### Required share of Se replaced by S for a given density of CdSe (zinc blende)

I need the share of Se replaced by S at which CdSe (zinc blende) has a density of 4.870 g/cm³, with a tolerance of 0.040 g/cm³. To find it I ran PET-MAD-S 1.6 calculations in UPET 0.3.1 at several settings. For this check, calculations are possible at 0, 25, 50, 75 and 100 % only, and I cannot add intermediate settings.

The first run, at 50 %, gives 5.157 g/cm³. That is too high, and one run does not tell me which direction to go, so I tried 0 % next. It gives 5.508 g/cm³. From the last two runs, a linear estimate points to about 91 %, so I chose 100 % as the nearest available setting. It gives 4.730 g/cm³. The straight line through the last two results meets the target at about 82 %. At 75 %, the closest setting, the result is 4.953 g/cm³. The search ends without a match. Between the neighbouring settings 75 % and 100 % the result crosses 4.870 g/cm³, but neither run is within tolerance. I record 75 % as the closest, with 4.953 g/cm³, and estimate by straight-line interpolation that 4.870 g/cm³ would be reached at about 84 %.